**Selection of a crystal by shear modulus from crystals of space group C222**

Which of 11 crystals of space group C222 has a shear modulus of 39.72 GPa within 0.50 GPa is determined by MACE-MPA-0+D3(BJ) calculations in MACE, one candidate at a time.

The table lists the volume per atom of the candidates, taken from earlier calculations.

```json
[
  {"candidate": "Zr3GeO8", "volume per atom (Å³)": 13.70},
  {"candidate": "AlGaInP3", "volume per atom (Å³)": 22.05},
  {"candidate": "Al2Ga3InAs6", "volume per atom (Å³)": 23.76},
  {"candidate": "Zn3SeS2", "volume per atom (Å³)": 18.66},
  {"candidate": "AlGa5Sb6", "volume per atom (Å³)": 28.73},
  {"candidate": "Al2InAs3", "volume per atom (Å³)": 24.49},
  {"candidate": "W2MoSi6", "volume per atom (Å³)": 13.10},
  {"candidate": "Al6Sb4AsP", "volume per atom (Å³)": 26.06},
  {"candidate": "Zr2HfTiO8", "volume per atom (Å³)": 13.80},
  {"candidate": "Zr2HfSnO8", "volume per atom (Å³)": 14.41},
  {"candidate": "AlGa3In2As6", "volume per atom (Å³)": 24.76}
]
```

In crystals of space group C222, earlier results link a larger volume per atom mostly to a lower shear modulus. This trend guides which candidate comes next. The shear modulus of Zr2HfSnO8, the first candidate, comes out as 31.93 GPa. Too low, so we move to a smaller volume per atom: Zr3GeO8, with 13.70 Å³, gives 39.55 GPa. This lies within tolerance, so this crystal is the one sought.